Calculations with PBE+D3(BJ) in VASP were used to find, among 12 sheets that contain sulfur, one whose minimum direct gap is 1.07 eV, within 0.05 eV. One candidate was calculated at a time. For each candidate the mean nearest-neighbour distance was known beforehand from earlier calculations, as shown in the following table.

| candidate | form | mean nearest-neighbour distance (Å) |
|---|---|---|
| InSbTe2S | 3 layers | 2.8506 |
| MoS2 | parallel, S over Mo | 2.4003 |
| Bi2Se2S | 3 layers | 2.8768 |
| Pt4SeS7 | 2 layers | 2.3981 |
| W4Se7S | 2 layers | 2.4930 |
| SI2O6 | single layer | 1.7234 |
| SiSeS | turned 180°, Se over Se | 2.3723 |
| MoSeS | turned 180°, S over a hollow | 2.4463 |
| ZrS2 | turned 180°, S over a deeper S | 2.5596 |
| Bi4Te3S3 | 2 layers | 2.8571 |
| WMoSe3S | single layer | 2.4705 |
| Hf2SnS6 | single layer | 2.5228 |

For sheets that contain sulfur, a larger mean nearest-neighbour distance has been found in earlier results to go mostly with a smaller minimum direct gap. The choice was guided by this. A value of 2.27 eV was obtained for SI2O6, the first candidate. The result exceeded the target, and SiSeS, whose mean nearest-neighbour distance was 2.3723 Å, was chosen for its larger mean nearest-neighbour distance. It gave 1.20 eV. A linear estimate from the last two results places the target at a mean nearest-neighbour distance of about 2.4511 Å. The nearest remaining candidate is MoSeS, at 2.4463 Å, which gave 1.06 eV. The tolerance is met, so this is the crystal that was being looked for.